The aim is to find which of 11 crystals of four elements has a volume per atom of 10.0 Å³, to within 0.4 Å³. The volume per atom is calculated for one candidate at a time with MACE-MPA-0 in MACE. The mean atomic mass of each candidate is already known and is listed below.

| candidate | structure | mean atomic mass (u) |
|---|---|---|
| K3TaNb2O9 | Amm2 | 41.87 |
| Ga6As3P2N | P31m | 59.92 |
| Zr2V3C2N3 | I4mm | 40.13 |
| LiGaSiO4 | C2/m | 24.11 |
| TaFePb2O6 | I4/m | 74.72 |
| BaCoPtAs2 | I-4m2 | 108.24 |
| Mg3Zn2HgO6 | P3m1 | 41.69 |
| Hf2Mo2CN | Cmmm | 95.82 |
| CdPbTeSe | R3m | 131.55 |
| YSc3In2N6 | Cm | 44.79 |
| Sr2GaSbO6 | Fm-3m | 46.27 |

Candidates are picked using a trend seen in earlier results for crystals of four elements, where a higher mean atomic mass mostly goes with a larger volume per atom.

The first calculation, for CdPbTeSe, gives a volume per atom of 29.4 Å³. The result exceeds the target, so a crystal with a lower mean atomic mass is needed. LiGaSiO4, with 24.11 u, gives 9.8 Å³. That matches the target of 10.0 Å³, and the search stops after two runs.